Searching crystals that contain rubidium for a wanted band gap

The question: which of 10 crystals that contain rubidium has a band gap of 9.467 eV, within 0.300 eV? The band gap is calculated with GLLB-SC in GPAW, one candidate at a time. These calculations use structures that were relaxed with PBE. The table gives the known mean atomic mass of each candidate:

| candidate | structure | mean atomic mass (u) |
|---|---|---|
| Rb2SnF6 | P-3 | 44.85 |
| RbTl5BrCl5 | Pmmm | 113.71 |
| Rb2SnCl6 | Fm-3m | 55.82 |
| Rb2SnBr6 | Fm-3m | 85.45 |
| RbAu3Se2 | P-3m1 | 139.05 |
| Cs2RbYCl6 | Fm-3m | 65.29 |
| Rb2TeCl6 | Fm-3m | 56.80 |
| RbNaF2 | R-3m | 36.61 |
| Rb2PtBr6 | Fm-3m | 93.94 |
| Rb2TeBr6 | Fm-3m | 86.44 |

We know something from earlier results. In crystals that contain rubidium, the band gap is mostly smaller when the mean atomic mass is higher. The search uses this.

1. We start with RbNaF2. The result is 11.480 eV.
2. The result is too high. Rb2TeCl6 has a higher mean atomic mass, namely 56.80 u. It comes out at 4.164 eV.
3. Linear estimate from the last two results: mean atomic mass about 42.17 u. Closest remaining candidate Rb2SnF6 (44.85 u) gives 9.601 eV.

The target was 9.467 eV. This crystal meets it, so the search stops here.